We seek the share of Ce replaced by La at which Ce (fcc) has a density of 9.384 g/cm³, to within 0.100 g/cm³, and determine it with PBEsol calculations in the unnamed plane-wave code. For this question the available settings are 0, 12.5, 75 and 100 %, and the answer must be drawn from among them.

A first calculation at 100 % yields 6.873 g/cm³. The first run used a setting at one end of the available range, and its value came out too low. Only the settings on one side of it therefore remain, and the next is 75 %, which gives 7.487 g/cm³.

The last step went the right way but not far enough, so the next run is made further on, at 0 %. It gives 9.717 g/cm³. The last two runs, joined by a straight line, point to roughly 11 %. At 12.5 %, the nearest available setting, the result is 9.399 g/cm³. With this result inside the tolerance, the search is complete. It took four runs.